I want the biaxial strain in the (100) plane at which MnFeNi2 (Pmmm) has a volume per atom of 11.878 Å³, to within 0.030 Å³. The runs are PET-OMat-S calculations in UPET. The settings available to me are -2, -1, 0, +1 and +2 %, and no others.

At -1 % the first run gives 11.569 Å³.

The last result is too low, and stretching a crystal usually gives it more volume. I therefore chose 0 % as the next setting. Result: 11.717 Å³.

The linear estimate from the last two runs is about +1.1 %. Nearest setting available: +1 %. Result: 11.860 Å³.

This is close enough to 11.878 Å³, and the search ends.